Which of 11 crystals of space group Cmcm has a Debye temperature of 303 K, within 20 K? The Debye temperature is calculated for one candidate at a time with PET-OMAD-S in UPET.

Each candidate's volume per atom is known from earlier calculations. The values are:

```
candidate  volume per atom (Å³)
SrCaZnN2                 17.145
Zr2HfN3                  11.636
ZrSi                     17.284
BaPd                     29.143
Ca2AuN                   19.095
TiSi                     14.527
ZrPt                     18.675
AlWB                     11.498
YGe                      22.034
K2AuBi                   34.192
SrPd                     26.186
```

Among crystals of space group Cmcm, a larger volume per atom mostly goes with a lower Debye temperature, as earlier results show. We use this to choose among the candidates.

Starting with SrCaZnN2, we obtain 381 K. The value exceeds the target, so a crystal with a larger volume per atom comes next. For Ca2AuN, with 19.095 Å³, the result is 291 K. The value is within the tolerance. This crystal is therefore the one sought, and the search ends after two runs.